### Search over biaxial strain in the (010) plane for a set effective electron mass in Sr2HfTiO6 (Amm2)

The aim is to find the biaxial strain in the (010) plane at which the effective electron mass of Sr2HfTiO6 (Amm2) reaches 1.314 mₑ, to within 0.040 mₑ. Calculations with PBEsol in VASP are used for this. Only the following settings can be calculated: -2.4, -1.6, -0.8 and 0 %.

First run: 2.173 mₑ at 0 %.
The first run used a setting at one end of the available range, and its value was too high. Only settings on one side therefore remain, and the next is -0.8 %, which gives 1.781 mₑ.
A linear estimate from the last two runs puts the target near -1.75 %. The closest setting available, -1.6 %, gives 1.509 mₑ.
A straight line through the last two runs reaches the target at about -2.17 %. The nearest available setting is -2.4 %, which gives 1.338 mₑ.
This is within the tolerance, so the search ends.